The question here is what biaxial strain in the (100) plane brings the band gap of WMo3Se2S6 (Cm) to 0.405 eV, to within 0.030 eV. Calculations with PBE in CP2K answer it. All structures come from an earlier relaxation with r2SCAN+D3(BJ). For this check, the available settings are 0, +1.5, +3 and +4.5 %, so the answer has to come from one of those.

Run 1 at 0 % comes out at 0.815 eV. First run: an extreme setting, and the value is too high. There is nothing further out in that direction, so the search moves the other way. +1.5 % gives 0.656 eV. The last two runs, joined by a straight line, hit the target at roughly +3.9 %. +4.5 % is the nearest setting I can use, and it gives 0.183 eV. A linear estimate gives about +3.1 %. The closest available setting is +3 %, with 0.405 eV. Close enough to the target of 0.405 eV. Done after four runs.